## The effective electron mass we want: a search through crystals that contain aluminium

I search 11 crystals that contain aluminium for an effective electron mass of 0.425 mₑ, within 0.010 mₑ. Each candidate gets its own PBE+D4 calculation in CP2K 2026.2.

We already have the minimum direct gap for every candidate from earlier calculations. They are:

| candidate | minimum direct gap (eV) |
|---|---|
| Al2SeS (R3m) | 2.315 |
| Al3SbAs2 (Cm) | 0.775 |
| Al2SiO5 (Pnma) | 5.313 |
| Al4SbAs2P (Pmm2) | 0.787 |
| Al2O3 (R3m) | 4.166 |
| AlGaAg2O4 (Pc) | 0.709 |
| AlCuCl4 (P2/m) | 1.596 |
| Sr2AlSbO6 (Fm-3m) | 1.432 |
| Al4As2PN (I-4) | 1.014 |
| AlP (wurtzite) | 2.496 |
| Al6Sb3AsP2 (Pmm2) | 0.875 |

Among crystals that contain aluminium, a larger minimum direct gap mostly goes with a larger effective electron mass, according to earlier results. That guides which candidate I try.

1. First comes Sr2AlSbO6. Its effective electron mass is 0.255 mₑ.
2. The value is too low. Next is Al2O3, with a larger minimum direct gap of 4.166 eV, and it gives 0.364 mₑ.
3. Too low, so I move to a larger minimum direct gap. Al2SiO5 has 5.313 eV and comes out at 0.432 mₑ.

That is within the tolerance, so this is the crystal the search was for.